Searching point defects in crystals that contain bismuth for the desired maximum gap near the Fermi level

This section follows a search through 12 point defects in crystals that contain bismuth for a maximum gap near the Fermi level of 0.645 eV, with a tolerance of 0.020 eV, where each candidate was calculated in turn with rVV10 in the unnamed code.

Earlier calculations give the change in volume per atom of every candidate, and these values are collected in the following table.

| candidate | crystal structure | defect | change in volume (%) |
|---|---|---|---|
| Bi2Sb2Te5S | Cm | Pb-doped, cell of 30 atoms | 0.318 |
| Bi2Te3 | R-3m | As-doped, cell of 35 atoms | −1.500 |
| GeBi2Sb2Te7 | P3m1 | In-doped, cell of 36 atoms | −0.206 |
| Bi2S2O | Cmme | I-doped, cell of 30 atoms | 3.655 |
| Bi4Sb2Te9 | C2/m | Sc-doped, cell of 30 atoms | −0.662 |
| SnBiSbTe4 | C2/m | Ag-doped, cell of 42 atoms | −1.694 |
| BiS2 | C2/m | I-doped, cell of 36 atoms | 2.328 |
| BiSbTeSe2 | R3m | P-doped, cell of 35 atoms | −1.185 |
| SiBi4Te7 | P-3m1 | Pb-doped, cell of 48 atoms | −0.212 |
| BiTeF | P6_3mc | I-doped, cell of 24 atoms | 0.492 |
| GeBi2Te4 | R-3m | 7.14% Hg | −0.154 |
| Bi4Se3S3 | Pm | In-doped, cell of 40 atoms | 0.328 |

For point defects in crystals that contain bismuth, previous results indicate that the maximum gap near the Fermi level is mostly larger when the change in volume per atom is larger, and the search made use of this.

Starting with P-doped BiSbTeSe2, the calculation yields 0.334 eV. The value is too low, which points to a crystal with a larger change in volume per atom, and I-doped BiTeF, whose change in volume per atom is 0.492 %, yields 0.841 eV. Drawing a straight line through the last two points gives a change in volume per atom of roughly −0.156 % for the target, and the nearest remaining candidate, GeBi2Te4 with 7.14% Hg (−0.154 %), yields 0.643 eV. This is the crystal the search was looking for, so no further candidates were examined.